Using r2SCAN+D3(BJ) in the unnamed code, the pressure was adjusted from run to run to bring the band gap of HgH4C3I2N (P-1) to 2.07 eV, within 0.05 eV. The available settings are limited to 0, 2, 4 and 8 GPa.

Run 1 is at 0 GPa and gives 2.51 eV. The first run used a setting at one end of the available range, and its value was too high. Only settings on one side therefore remain, and the next is 4 GPa, which gives 1.87 eV. Drawing a straight line through the last two results puts the target near 2.8 GPa. At 2 GPa, the nearest setting available, the value is 2.07 eV. This is within the tolerance of the target, so the search ends here.